Finding the pressure that gives Ba2NbBiO6 (P4/mmm) the wanted change in volume per atom

I want to find the pressure at which Ba2NbBiO6 (P4/mmm) has a change in volume per atom of −3.0 %, to within 0.4 %. The runs use PBE in VASP. The calculations can be set up at 4, 8, 12 and 16 GPa, and at no other settings.

I start at 8 GPa, which gives −5.8 %. This is below the target. To see how the value responds, I run at 12 GPa as well and get −8.2 %. From the last two runs, a linear estimate gives 3.3 GPa. The closest setting available is 4 GPa, and it gives −3.1 %. The result is within the tolerance, so no further runs are needed. The search took three runs in total.